This section looks for the biaxial strain in the (001) plane at which the volume per atom of SnPbTeSe (P4/mmm) comes to 31.9 Å³ (to within 0.2 Å³). The calculations use PBEsol in VASP. Runs are possible at -3, -1.5, 0, +1.5 and +3 % and at no other settings.

A first calculation at 0 % yields 30.1 Å³. As things stand the result is too low. We know that stretching a crystal usually gives it more volume, and this points towards +3 %. That setting gives 31.8 Å³. That meets the target: at +3 % the result is 31.8 Å³, found after two runs.